Our aim was to identify, among 12 crystals of three elements, a crystal with a density of states near the Fermi level of 0.49 states/eV per atom to within 0.02 states/eV per atom. Each candidate's density of states near the Fermi level was calculated in turn with PBE in GPAW.

Previous calculations provide the volume per atom for all candidates, which are summarised in the table that follows.

```
candidate              volume per atom (Å³)
Nb2GaC (P6_3/mmc)                    14.555
Mn2FeCo (P4/mmm)                     11.433
AlCuIr (Fmmm)                        14.202
Mg2AgAu (Heusler)                    18.161
Al2CoNi (P2_1)                       12.306
NaNbO2 (P3m1)                        11.635
Ta3NbSi4 (Pmm2)                      16.096
MnInNi2 (Heusler)                    13.844
NiCuSn2 (P-6m2)                      18.298
Si3GeSn2 (Cm)                        25.503
MnAuSn (half-Heusler)                21.537
Al3GaAu2 (Pmmm)                      19.524
```

Among crystals of three elements, a larger volume per atom has generally gone together with a lower density of states near the Fermi level in earlier results, so the search was steered accordingly. The search opened with NiCuSn2, which gave 0.40 states/eV per atom. As that fell short of the target, Mg2AgAu followed, a crystal with a smaller volume per atom (18.161 Å³), and it gave 0.28 states/eV per atom. Against our expectation, Mg2AgAu took us further from the target, which shows that the volume per atom is not the only factor involved. The search went on nonetheless. With the value below the target, we moved to Nb2GaC, whose volume per atom of 14.555 Å³ is smaller, and found 0.43 states/eV per atom. A straight line through the last two results puts the target at a volume per atom of about 13.113 Å³. Of the remaining candidates, MnInNi2 comes nearest with 13.844 Å³, and it gave 0.69 states/eV per atom. The result was too high. We therefore chose a candidate with a larger volume per atom, AlCuIr with 14.202 Å³, and obtained 0.49 states/eV per atom. The search therefore stopped with this crystal as the one being looked for.